This search looked among 10 crystals of space group C222 for one with a minimum direct gap of 0.9 eV, within 0.2 eV. Candidates were calculated one after another using HSE06@PBE in GPAW. Relaxed structures were taken from prior r2SCAN calculations. The mean atomic mass of every candidate was already known and is listed below.

| candidate | mean atomic mass (u) |
|---|---|
| HfSi2O6 | 36.74 |
| ZnBe2F6 | 21.93 |
| Al4GaInAs6 | 61.83 |
| Zn6Te4SeS | 84.48 |
| ZnCd3HgTe4Se | 119.26 |
| ZnBe2Cl6 | 32.90 |
| AlGa5P6 | 46.79 |
| ZrSi2O6 | 27.04 |
| Al5InP6 | 36.30 |
| ZnBe2Br6 | 62.54 |

Earlier results for crystals of space group C222 showed that those with a higher mean atomic mass mostly had a smaller minimum direct gap. This guided the choice of candidates. The search began with ZnBe2F6, whose minimum direct gap came out as 8.4 eV. The value exceeded the target, so the search moved to a higher mean atomic mass, taking ZnCd3HgTe4Se (119.26 u). It gave 1.0 eV. This crystal met the target of 0.9 eV and was therefore the one sought.